The question here is which of 10 point defects in crystals that contain indium has a maximum gap near the Fermi level of 0.70 eV, to within 0.07 eV. I calculated the maximum gap near the Fermi level of the candidates one after another with r2SCAN, using the unnamed code.

Table 1 lists the distance to the site's neighbours of each candidate, taken from earlier calculations.

| candidate | crystal structure | defect | mean distance to neighbours (Å) |
|---|---|---|---|
| Ga2InP3 | Cm | Sn-doped, −3.6% biaxial strain in the (11-20) plane, cell of 24 atoms | 2.584 |
| Al2In2SbAs3 | Pmm2 | Te-doped, cell of 32 atoms | 2.824 |
| TaInO4 | P2/c | Re-doped, cell of 24 atoms | 1.974 |
| Al3In5As4P4 | Cm | Sn-doped, cell of 32 atoms | 2.607 |
| AlGa2InSb4 | Pmm2 | 6.25% Ge | 2.556 |
| MgAlInO4 | R3m | Ge-doped, cell of 28 atoms | 1.905 |
| ScAl2In3N6 | P31m | Hg-doped, cell of 36 atoms | 2.248 |
| GaInCu2O4 | Pmma | Hg-doped, cell of 32 atoms | 2.305 |
| GaIn2P3 | Imm2 | Zn-doped, cell of 30 atoms | 2.386 |
| GaInHgTe4 | I-4 | Cd-doped, cell of 35 atoms | 2.827 |

The choice of candidates was guided by earlier results for point defects in crystals that contain indium, in which a larger distance to the site's neighbours was mostly accompanied by a smaller maximum gap near the Fermi level. I started the search with Re-doped TaInO4, whose maximum gap near the Fermi level came out as 2.11 eV. The result lies above the target, which calls for a larger distance to the site's neighbours. I took Sn-doped Ga2InP3, at 2.584 Å, and its calculation gave 0.29 eV. Drawing a straight line through the two most recent points, I expect the target at a distance to the site's neighbours of roughly 2.447 Å. I therefore calculated Zn-doped GaIn2P3, whose distance to the site's neighbours of 2.386 Å is the closest left, and obtained 1.35 eV. A linear estimate from the last two results places the target near a distance to the site's neighbours of 2.507 Å. The nearest remaining candidate is AlGa2InSb4 with 6.25% Ge, with 2.556 Å, which gave 0.46 eV. The search did not yield a crystal with the target value of 0.70 eV. From the trend in my results and the rule I followed, the distance to the site's neighbours of such a crystal should lie between 2.386 Å and 2.556 Å, but no candidate that I have not yet computed falls there. The closest was AlGa2InSb4 with 6.25% Ge, with 0.46 eV.